Which of the 11 crystals that contain magnesium has a minimum direct gap of 1.0 eV, within 0.1 eV? We calculate the minimum direct gap of one candidate after another with PBE in FLEUR. The calculations use crystal structures that had already been relaxed with another method, PBEsol.

The mean atomic mass is already known for every candidate and is listed below:

```
candidate,structure,mean atomic mass (u)
Mg3Zn2O5,I4/mmm,28.4
Mg3Zn2S5,Immm,36.4
Mg2HfSnO6,P4/mmm,44.2
MgZn2S3,P3m1,41.9
LiMgF3,cubic perovskite,17.6
MgCd2AsP,P3m1,71.0
Mg2Zn3O5,I-4m2,32.5
NaMgCuTe2,P-4m2,73.2
MgZnO2,Pmmn,30.4
Mg2ZnCdTe4,P3m1,92.1
MgZr2O5,Cmcm,35.8
```

For crystals that contain magnesium, earlier results indicate that the mean atomic mass and the minimum direct gap mostly move in opposite directions, with a higher mean atomic mass going with a smaller minimum direct gap. We let this guide the search. The search starts with Mg2Zn3O5, for which the result is 1.5 eV. Since the result is above the target, we turn to a crystal with a higher mean atomic mass, namely Mg3Zn2S5 (36.4 u). It gives 1.4 eV. That is too high, so the next candidate should have a higher mean atomic mass: MgZn2S3, with 41.9 u, which gives 2.4 eV. Contrary to the rule of thumb, MgZn2S3 takes us further from the target. The mean atomic mass evidently does not decide everything, and we go on from here. Since the result is above the target, we turn to a crystal with a higher mean atomic mass, namely MgCd2AsP (71.0 u). It gives 0.2 eV. The value is too low. A lower mean atomic mass should help, so we take Mg2HfSnO6, whose mean atomic mass is 44.2 u, and obtain 1.1 eV. This is the crystal we were looking for, so the search ends here after five runs.